Calculations with r2SCAN+D3(BJ) in the unnamed code are made for one candidate at a time to find which of 9 selenium-doped crystals has a substitution energy of 5.39 eV to within 0.20 eV.

Starting point: distance to the site's neighbours per candidate, from earlier calculations.

```
candidate  crystal structure                      defect  mean distance to neighbours (Å)
ZnAg2SiS4                 Pc  Se-doped, cell of 32 atoms                             2.50
NbGaO4                  C2/m  Se-doped, cell of 36 atoms                             2.36
BaZn2P2               I4/mmm  Se-doped, cell of 25 atoms                             2.63
ZrI2Cl2                 P2/c  Se-doped, cell of 30 atoms                             2.67
CuCSN                    R3m  Se-doped, cell of 32 atoms                             1.81
GaB5As6                   Cm  Se-doped, cell of 36 atoms                             2.14
TiS2               CdI2 type  Se-doped, cell of 27 atoms                             2.55
WS2                 P6_3/mmc  Se-doped, cell of 24 atoms                             2.52
MgAl2O4                 Cmcm  Se-doped, cell of 70 atoms                             2.26
```

For selenium-doped crystals, earlier results link a larger distance to the site's neighbours to a mostly lower substitution energy. The next candidate is chosen on that basis. The first candidate is Se-doped BaZn2P2. Its substitution energy comes out as -0.29 eV. Below target. The next candidate, Se-doped MgAl2O4, has a smaller distance to the site's neighbours of 2.26 Å and returns 8.34 eV. Fitting a straight line to the last two results gives a distance to the site's neighbours near 2.39 Å. Se-doped NbGaO4, with 2.36 Å, is closest among those left and returns 5.16 eV. Result of three runs: the target of 5.39 eV was not reached. According to the data collected and the rule used to choose candidates, the wanted crystal should have its distance to the site's neighbours between 2.26 Å and 2.36 Å. No untried candidate lies in that interval. The nearest value was 5.16 eV, for Se-doped NbGaO4.